Which of the films with (001) faces reaches a target electron affinity

Which of 10 films with (001) faces has an electron affinity of 7.1 eV, within 0.2 eV? The electron affinity is calculated for one candidate at a time, with LDA in GPAW. The structures used here come from an earlier relaxation with r2SCAN. The table lists the band gap of each candidate, taken from earlier calculations.

\begin{tabular}{lrrr}
\hline
candidate & crystal structure & film & band gap (eV) \\
\hline
HfSnO4(001) & P2\_1/c & 10.7 Å & 2.220 \\
Si3Sn(001) & Cmcm & 6.0 Å, H-capped & 1.367 \\
PbSe(001) & rock salt & 12.5 Å & 0.991 \\
MgS(001) & rock salt & 15.5 Å & 2.595 \\
Cs2Se(001) & Pnma & 10.7 Å & 1.506 \\
CaCl2(001) & Pnnm & 10.3 Å & 4.794 \\
MgC2(001) & I4/mmm & 16.9 Å & 1.868 \\
SiGeO4(001) & P-42\_1m & 16.7 Å & 1.007 \\
SnO2(001) & Pbcn & 13.1 Å & 0.543 \\
BaTeO3(001) & P2\_1/m & 6.8 Å & 3.661 \\
\hline
\end{tabular}

Within films with (001) faces, those with a larger band gap have mostly shown a smaller electron affinity in earlier results, and this guides the search.

The search begins with SiGeO4(001). Its electron affinity is 5.6 eV. The value falls short of the target, so the next choice is SnO2(001), whose band gap is smaller at 0.543 eV. Its result is 7.0 eV. That matches the target of 7.1 eV, so this is the crystal that was sought.